Using GPAW 26.7.0 with r2SCAN, we calculate the minimum direct gap of 11 crystals that contain aluminium one by one until one comes to 2.84 eV, within 0.09 eV. Known values of the mean nearest-neighbour distance, from earlier calculations, are as follows:

```
candidate,structure,mean nearest-neighbour distance (Å)
SrAl2B2S7,R32,1.9940
AlGaIn2Sb4,Amm2,2.7114
ScAlP2,P3m1,2.4205
AlGaCu2Se2S2,C2,2.3204
AlIn3AsP3,P3m1,2.4962
Al3AsP2,Imm2,2.3858
Al4SbP3,P-43m,2.4286
GaAlN2,R3m,1.9075
GaAlN2,Pmn2_1,1.9044
TaAlO4,I4_1md,1.9082
Ga3AlN4,P3m1,1.9351
```

For crystals that contain aluminium, earlier results link a larger mean nearest-neighbour distance to a smaller minimum direct gap in most cases. Candidates are picked with this in mind. The calculation for TaAlO4, the first candidate, yields a minimum direct gap of 3.22 eV. The result exceeds the target. We move to a larger mean nearest-neighbour distance and take Ga3AlN4 (1.9351 Å), which yields 2.78 eV. The result is close enough to 2.84 eV, and this crystal completes the search.